For AlP (zinc blende), the goal is a Poisson's ratio of 0.3008 within 0.0020, and PBEsol calculations in Quantum ESPRESSO 7.5 are used to find the biaxial strain in the (001) plane that achieves it. Because the runs could be performed only at -4.5, -3, -1.5 and 0 %, the search for the wanted value is restricted to these settings.

We begin at 0 %, which yields 0.2751.
With the first run at a limit of the range and its value too low, the search could move in one direction only. It turned next to −3 %, and the result was 0.3019.
The result falls within the tolerance, which ends the search after two runs.
Between the calculated points, a value of exactly 0.3008 would correspond to about −2.88 %.